The aim is to find, among 12 crystals of space group Pnma, a crystal whose mean nearest-neighbour distance is 1.994 Å, to within 0.030 Å. Candidates are calculated one after the other using PBEsol in VASP.

The table below gives the known mean atomic mass for each candidate.

```
candidate  mean atomic mass (u)
CsClO3                       43
LiNbO3                       30
MnRhSi                       62
LuCrO3                       55
HfWC                        125
NiB                          35
Pd3B                         83
LaTiO3                       47
ZnSbS                        73
YCu                          76
GaIr                        131
Ta2As3                      117
```

As a guide, earlier results show that crystals of space group Pnma with a higher mean atomic mass mostly have a larger mean nearest-neighbour distance.

1. The first candidate is YCu, and its mean nearest-neighbour distance comes out as 2.711 Å.
2. To bring the value down, a crystal with a lower mean atomic mass is needed. LiNbO3, with a mean atomic mass of 30 u, gives 1.982 Å.

This crystal is within the tolerance, and the search is complete.